**Finding the thickness of a film with (001) faces that gives Au (bcc) the wanted mean nearest-neighbour distance**

Question: which thickness of a film with (001) faces brings the mean nearest-neighbour distance of Au (bcc) to 2.8129 Å, within 0.0009 Å? We use PET-MAD-S 1.6 calculations in UPET 0.3.1 to find out. The available settings are 5, 8.3, 11.6 and 14.9 Å. No other values can be used.

We start at 14.9 Å. The result is 2.8209 Å. The first run used the setting at one end of the range, and its value is too high. Only settings on one side are left. The next run uses 11.6 Å. It gives 2.8133 Å. The result at 11.6 Å is 2.8133 Å. This is close enough to 2.8129 Å, so we stop here.